Finding the biaxial strain in the (0001) plane that gives HfMoN2 (P-6m2) a chosen Fermi velocity

The biaxial strain in the (0001) plane is varied until the Fermi velocity of HfMoN2 (P-6m2), calculated with BLYP in SIESTA, lies within 0.010 ×10⁵ m/s of 2.655 ×10⁵ m/s. These calculations use structures previously relaxed with PBEsol. The choice is limited to -0.75, 0, +0.75 and +1.5 %, since runs are possible only there.

The first result, at 0 %, is 2.752 ×10⁵ m/s. The value is too high. With one run the direction is unknown, so a second is made at -0.75 %, giving 2.650 ×10⁵ m/s. This meets the target of 2.655 ×10⁵ m/s within the tolerance after two runs.